Take 10 crystals with the rock-salt structure. We're looking for a mean nearest-neighbour distance of 2.957 Å, to within 0.040 Å. We compute one candidate at a time, with CHGNet 0.3.0+D3(BJ) in the chgnet package. What we know going in is the mean atomic mass of every candidate:

| candidate | mean atomic mass (u) |
|---|---|
| AlN | 20.5 |
| AgCl | 71.7 |
| LiCl | 21.2 |
| KCl | 37.3 |
| SrSe | 83.3 |
| NaBr | 51.4 |
| NaCl | 29.2 |
| GaN | 41.9 |
| LiI | 66.9 |
| MgTe | 76.0 |

Here is a useful trend. Among crystals with the rock-salt structure, when the mean atomic mass is higher, the mean nearest-neighbour distance is mostly larger too. Earlier results show this. We follow it. Let's begin with GaN. We get 2.122 Å. Too low. So next we want a higher mean atomic mass. That's SrSe, at 83.3 u. It gives 3.112 Å. From the last two points, a straight line gives a mean atomic mass of roughly 76.8 u. MgTe is closest among the rest, at 76.0 u. We get 2.936 Å. That is within the tolerance of the target. So we have found it, after three runs.